At which biaxial strain in the (11-20) plane does the band gap of LuAl3O6 (R3) come to 4.666 eV, within 0.010 eV? The search answers this with PBE+D3 calculations in CP2K. The structures used here come from an earlier relaxation with PBE. Calculations are available only at 0, +0.75, +1.5 and +2.25 %.

A first calculation at +0.75 % yields 4.745 eV. The target is lower than this. To learn which way to go, a second run is made at 0 %. It yields 4.818 eV. The last two runs define a straight line. It meets the target at about +1.56 %. The next run is at +1.5 %, the nearest available setting, and gives 4.666 eV. This value is close enough to the target. The search is complete.